Screening of crystals of space group Cm by minimum direct gap

Among 10 crystals of space group Cm, the aim is to find one whose minimum direct gap equals 3.325 eV to within 0.080 eV. Candidates are calculated one after another with HSE06@PBE in GPAW. Before these calculations, all structures were relaxed with PBE+D3(BJ).

For all candidates, the mean atomic mass is already available, as listed below.

| candidate | mean atomic mass (u) |
|---|---|
| BiSbCl | 122.1 |
| W2Mo2Se7S | 95.4 |
| BiPN2Cl4 | 51.2 |
| Ga8Se5S3 | 65.6 |
| Al2GaInSe6 | 71.2 |
| BeSnS2 | 48.0 |
| Ga3In3Se4S2 | 77.8 |
| MgSnO2 | 43.8 |
| GeSnSe3S | 76.7 |
| Hf3SeS5 | 86.1 |

For crystals of space group Cm, earlier results indicate that the mean atomic mass and the minimum direct gap mostly move in opposite directions: a higher mean atomic mass tends to accompany a smaller value of minimum direct gap. The choice of candidates follows this.

The search starts with Ga3In3Se4S2, whose minimum direct gap comes out as 1.212 eV.

This result is too low, so the next candidate has a lower mean atomic mass: MgSnO2, with 43.8 u. It gives 3.303 eV.

The crystal therefore meets the requirement, and no further candidate is examined.